The aim here is to find the pressure at which Mn3Ge (P6_3/mmc) has a lattice parameter a of 5.0273 Å, give or take 0.0060 Å. Each run uses PBEsol in VASP. Runs can be done only at 0, 4, 8, 12 and 16 GPa, and at no other settings.

Run one is at 0 GPa and comes out at 5.0853 Å.

8 GPa comes next, because the value is too high and pressure usually shortens the lattice parameters. This run gives 5.0259 Å. That is within tolerance of the target, so the search stops here after two runs.